This section searches for the biaxial strain in the (100) plane that brings the volume per atom of Sn (I4_1/amd) to 27.952 Å³, to within 0.030 Å³, using r2SCAN calculations in VASP 6.6.1. For this question the available settings are -0.8, 0, +0.8 and +1.6 %. No other values can be computed.

Starting at 0 %, the calculation gives 27.601 Å³. Here the value is too low, and stretching a crystal usually gives it more volume. This points to +0.8 % as the next setting, which yields 27.818 Å³. Following a straight line through the last two runs, the target lies near +1.29 %. The next run uses +1.6 %, the nearest setting, and gives 27.958 Å³. This is within the tolerance of the target, so the search ends after three runs.